# Target density within a set of crystals that contain phosphorus

This section searches 13 crystals that contain phosphorus for one with a density of 4.75 g/cm³ within 0.09 g/cm³. Each candidate's density is calculated in turn with PET-MAD-S 1.6, using UPET 0.3.1. For each candidate, the mean atomic mass is available in advance, as follows.

```
candidate,structure,mean atomic mass (u)
Ga2In2AsP3,Pm,67
GaB4P5,Cm,27
In5AsP4,R3m,77
Y2Hf3PC4,R3m,79
AlIn4BAs5P,Cm,75
In7As6P,R3,92
AlIn4As4P,R3m,82
AlGa3SbP5,R3m,51
Ga7As6P,R3,69
MgCuP,P4/nmm,40
NaSrP,P-62m,47
Ga3Sb2P,Imm2,81
Zn3SbP,Pmm2,70
```

Earlier results for crystals that contain phosphorus show that those with a higher mean atomic mass mostly have a higher density, and this guides the choice of candidates. A first calculation, for NaSrP, returns 3.10 g/cm³. With the value below the target, a candidate with a higher mean atomic mass is needed, and Zn3SbP (70 u) gives 5.53 g/cm³. A straight line through the two most recent results gives an estimated mean atomic mass of 63 u for the target. Ga2In2AsP3, whose mean atomic mass of 67 u is the nearest available, gives 4.72 g/cm³. The answer is Ga2In2AsP3, with 4.72 g/cm³, found after three runs.